# Selecting from crystals of space group R3m by lattice thermal conductivity at 300 K

This section identifies which of 12 crystals of space group R3m has a lattice thermal conductivity at 300 K of 11.9 W/(m K), within 0.7 W/(m K). We calculated candidates one by one with PBEsol in the unnamed plane-wave code.

For each candidate, the Debye temperature is known from earlier calculations, as shown in the following table.

| candidate | elastic Debye temperature (K) |
|---|---|
| CdPb3Te2Se2 | 172.47 |
| CuGeAsS | 326.09 |
| Ga5SbAs3P | 317.81 |
| Zn3CdSeS3 | 289.95 |
| In5Sb4As | 199.17 |
| Al2GaIn2Sb5 | 231.22 |
| Ga5Sb4As | 263.65 |
| SnPb3Te2Se2 | 203.73 |
| Ga5SbAsP3 | 346.29 |
| Cd4HgTe3Se2 | 159.51 |
| Ga7Sb2As2P3 | 332.06 |
| Al5Sb4As | 294.98 |

We guided the choice by a trend seen in earlier results for crystals of space group R3m. Those with a higher Debye temperature mostly show a higher lattice thermal conductivity at 300 K. The first calculation, for Al2GaIn2Sb5, gives 10.8 W/(m K). The value is too low. The next candidate, Zn3CdSeS3, has a higher Debye temperature of 289.95 K and gives 11.6 W/(m K). This is the crystal that was sought.